The task is to find which of 10 crystals that contain tin reaches a band gap of 3.2 eV ±0.2 eV. Candidates are run one by one with HSE03 in VASP. All structures had been relaxed with LDA before these runs.

The table gives the mean atomic mass, known beforehand for all candidates.

| candidate | structure | mean atomic mass (u) |
|---|---|---|
| Sn2TeSe | P4/mmm | 111.0 |
| SnPbTeS | R3m | 121.4 |
| SnO2 | I4_1/amd | 50.2 |
| SiGe18Sn | Cm | 72.7 |
| SnPbTeSe | I-4m2 | 133.1 |
| Ge9Sn | Cm | 77.2 |
| BaSnO3 | cubic perovskite | 60.8 |
| TiSnO4 | I-4m2 | 38.4 |
| MgSnO3 | R-3 | 38.2 |
| Ba2TiSnO6 | Fm-3m | 53.7 |

The choice uses a trend from earlier results for crystals that contain tin: where the mean atomic mass is higher, the band gap is mostly smaller.

1. I started with Ge9Sn. Its band gap comes out as 0.0 eV.
2. Too low. A lower mean atomic mass should help, so the next candidate is MgSnO3, with a mean atomic mass of 38.2 u. It gives 4.4 eV.
3. A straight line through the last two results puts the target at a mean atomic mass of about 48.8 u. Closest among those left is SnO2 (50.2 u), which gives 3.3 eV.

It matches 3.2 eV, which ends the search after three runs.